We search 13 crystals of space group I4/m for a density of 6.8 g/cm³, within 0.3 g/cm³. Each candidate needs its own calculation. These use PET-OMAD-S in UPET. We already have the mean atomic mass of each candidate. The table shows these values.

| candidate | mean atomic mass (u) |
|---|---|
| HfNb4N5 | 62.0 |
| ZrTi4N5 | 35.3 |
| YIn4N5 | 61.8 |
| Ti5Te4 | 83.3 |
| TiAlBi2O6 | 58.9 |
| Sr2ZrTiO6 | 41.0 |
| Sn4S5 | 70.6 |
| Ni4W | 83.7 |
| Sc4InN5 | 36.5 |
| Nb4C5 | 48.0 |
| La6GaIn8Ge | 118.4 |
| AgW4 | 168.6 |
| Ti5S4 | 40.8 |

The choice is guided by earlier results for crystals of space group I4/m. In those, the mean atomic mass and the density mostly increase together. A higher mean atomic mass therefore points to a higher density.

The first candidate is HfNb4N5. Its density comes out as 9.6 g/cm³. The last result is too high. We therefore try Sc4InN5, whose mean atomic mass of 36.5 u is lower. This gives 5.3 g/cm³. A linear estimate from the last two results points to a mean atomic mass near 45.4 u. The closest remaining candidate is Nb4C5 (48.0 u). The result is 6.8 g/cm³. This crystal meets the tolerance. The search ends after three runs.